Target: a lattice parameter a of 6.6544 Å for Hf3Te2Se2S2 (C2), within 0.0040 Å. I vary the share of Hf replaced by Zr and calculate with rVV10, using the unnamed code. Only 0, 33.3, 66.7 and 100 % can be computed, so I stay with those.

First run, at 33.3 %: 6.6291 Å.
Too low. One run does not show which way to go, so I try 0 %. It gives 6.6200 Å.
The step went the wrong way. At 66.7 %, on the other side, I get 6.6478 Å.
Still short of the target. I move further, to 100 %: 6.6658 Å.
I found no setting within the tolerance. Between the neighbours 66.7 % and 100 % the result passes 6.6544 Å, at about 79 % if I draw a straight line. The nearer of the two is 66.7 %, with 6.6478 Å.